To find the pressure at which the density of Ni3Pd (Fm-3m) comes to 9.86 g/cm³ within 0.02 g/cm³, we ran MEAM calculations in LAMMPS 22 Jul 2025. Calculations could be set up at 0, 2.5, 5 and 7.5 GPa and at no other settings.

Starting at 0 GPa, we obtained 9.72 g/cm³. Because pressure raises the density and the last result was too low, the next setting followed directly: 5 GPa. Its run gave 9.98 g/cm³.

From a linear estimate through the last two runs, the target lay at about 2.7 GPa. We ran the nearest available setting, 2.5 GPa, and got 9.85 g/cm³. The value was within the tolerance, so we stopped after three runs.